Adjusting strain along [001] under uniaxial stress to set the transverse strain of TaVMoO8 (Cm)

For TaVMoO8 (Cm), the strain along [001] under uniaxial stress giving a transverse strain of 0.418 %, within 0.040 %, was sought. The runs used PET-OMat-S in UPET 0.3.1. Runs were available for -2, -1, +1 and +2 %, and only for these.

The search began at -1 %, which gave 0.182 %.

-2 % was run next and gave 0.405 %. It lay on the side indicated by physics, since a crystal that is stretched in one direction usually shrinks across it and the value so far had been too low.

This lay close enough to 0.418 %, and the search was ended after two runs.